A search over the pressure for a target volume per atom in Zr2TiSe5S (Cm)

For Zr2TiSe5S (Cm), the task is to find the pressure at which the volume per atom comes to 22.15 Å³, give or take 0.09 Å³. The runs were done with PBE+D3(BJ) in VASP. Keep in mind that we can only run the calculations at 0, 1, 2 and 4 GPa, so the answer has to be one of those settings.

Starting at 0 GPa, the value is 22.68 Å³. The current result is too high, and pressure lowers the volume per atom. Putting those two together, the next setting to try was 1 GPa. It gave 22.09 Å³. That is close enough to 22.15 Å³, so no further runs were needed. To hit 22.15 Å³ exactly, interpolation between the runs suggests a setting near 0.90 GPa.